We have 16 crystals that contain silicon. We want one whose density is 3.566 g/cm³, give or take 0.200 g/cm³. The density comes from PET-OMAD-S+D3(BJ) calculations in UPET 0.3.1, one crystal after another. For every candidate, we already know the mean atomic mass:

```
candidate  structure  mean atomic mass (u)
Si2GeO6         C222                 24.98
TiSi3C4         P3m1                 22.52
CdSiSbN         P3m1                 69.07
SiO2           Fd-3m                 20.03
TiSi2O6         C222                 22.23
SiSnC2        P6_3mc                 42.70
ZrSi3O8          R3m                 25.29
Zn2SiSnN4         Pc                 41.70
Hf3Si3N8         P-6                 52.27
BaAlSiH         P3m1                 48.35
SiPbCl6         P312                 56.00
Si2GeN4       P2_1/m                 26.40
Si3GeO8         Immm                 23.74
HfSiC2        P6_3mc                 57.65
TiSi2C3       P6_3mc                 23.34
Hf2Si3C5        P3m1                 50.13
```

For crystals that contain silicon, a higher mean atomic mass mostly means a higher density. We use this to choose the next candidate.

First candidate: Si3GeO8. Result: 4.845 g/cm³.

Too high. We move to a lower mean atomic mass and pick SiO2, whose mean atomic mass is 20.03 u. This gives 1.952 g/cm³.

A straight line through the last two results reaches the target at a mean atomic mass near 22.10 u. The closest candidate still left is TiSi2O6 (22.23 u), which gives 2.375 g/cm³.

Too low. We move to a higher mean atomic mass and pick TiSi2C3, whose mean atomic mass is 23.34 u. This gives 3.532 g/cm³.

So this is the crystal we were looking for.